The density of Ni3Sn2Sb2 (C2/m) is to reach 8.16 g/cm³, within 0.01 g/cm³, by a suitable choice of biaxial strain in the (001) plane. Calculations with PBE in the unnamed plane-wave code find it. The available settings are limited to -1, 0, +1 and +2 %.

We begin at 0 % and obtain 8.34 g/cm³. Because stretching a crystal usually lowers its density, a result that is too high calls for +1 % next. It gives 8.25 g/cm³.

A straight line through the last two runs reaches the target at about +2.0 %. The nearest available setting is +2 %, which gives 8.16 g/cm³. The result meets the target 8.16 g/cm³ within the tolerance, so no further run is needed.